This entry records a search among 13 crystals that contain cobalt for a density of states near the Fermi level of 0.69 states/eV per atom, within 0.02 states/eV per atom. I run TPSS in Quantum ESPRESSO 7.5 for one candidate at a time. I used structures relaxed with PBE as input for these calculations.

Below are the candidates with their known mean atomic mass.

| candidate | structure | mean atomic mass (u) |
|---|---|---|
| TiTaCo2 | Pmm2 | 86.7 |
| CoPt | P4/mmm | 127.0 |
| MnCo2Ni | Pmma | 57.9 |
| CoNi3B2 | Fmm2 | 42.8 |
| FeCoP | Amm2 | 48.6 |
| YHfCoNi | Pmc2_1 | 96.3 |
| La2CoNi | R3m | 98.9 |
| YScCoNi | Pmc2_1 | 62.9 |
| CoPd3B2 | Fmm2 | 66.6 |
| TaCoIrRu | Pmmm | 133.3 |
| Fe3CoB4 | Pm | 33.7 |
| TiCo | CsCl type | 53.4 |
| TiNbCo2 | Pmm2 | 64.7 |

The choice is guided by earlier results for crystals that contain cobalt, where a higher mean atomic mass has mostly come with a higher density of states near the Fermi level.

I start with CoNi3B2, which gives 0.66 states/eV per atom.

The result is too low. Next is FeCoP, whose mean atomic mass is higher at 48.6 u, and it gives 0.40 states/eV per atom.

The rule of thumb fails for FeCoP: the result moved away from the target. Clearly the mean atomic mass is not all that matters. I keep searching. To bring the value up I go to a higher mean atomic mass: TiTaCo2 at 86.7 u gives 0.97 states/eV per atom.

The last two results define a straight line that reaches the target at a mean atomic mass of about 68.0 u. Of the candidates not yet calculated, CoPd3B2 (66.6 u) is closest, and its result is 0.70 states/eV per atom.

This is the crystal I was looking for.